A crystal with a density of 4.821 g/cm³ within 0.080 g/cm³ is sought among 11 crystals that contain silver. The calculations, performed one candidate at a time, employ HSE06 in VASP 6.6.1. The following table gives the known mean atomic mass for all candidates.

```
candidate    structure  mean atomic mass (u)
GaAgSe2          I-42d                    84
CdAg2I4          I-42m                   119
CdAg2SnS4       Pmn2_1                    72
NaAl2AgSe4         I-4                    63
AlAgS2            R-3m                    50
Ag2HgSiTe3O         Cm                   105
GaAgHg2Te4         I-4                   136
BeAg2SiS4           P1                    48
Ag3P         ReO3 type                    89
MgCuAgSiSe4        I-4                    67
Sc4Cu3AgO8        R-3m                    38
```

As earlier results for crystals that contain silver show, candidates whose mean atomic mass is higher usually have a density that is higher as well. The search is steered by this trend.

For the first candidate, CdAg2I4, the calculation yields 4.954 g/cm³.

The result being too high, the search proceeds to Ag2HgSiTe3O, whose mean atomic mass of 105 u is lower. It returns 6.077 g/cm³.

The result for Ag2HgSiTe3O moved away from the target, contrary to the rule of thumb, indicating that the mean atomic mass is not the only factor. The search continues. With the result too high, NaAl2AgSe4 is selected for its lower mean atomic mass (63 u). Its calculated value is 4.056 g/cm³.

A linear estimate from the two most recent results suggests a mean atomic mass of approximately 79 u. The nearest remaining candidate is GaAgSe2, with 84 u, which yields 5.554 g/cm³.

Drawing a straight line through the last two points, the target corresponds to a mean atomic mass near 74 u. Of those left, CdAg2SnS4 is closest at 72 u, and its result is 4.805 g/cm³.

Accordingly, this is the crystal in question, and the search ends here.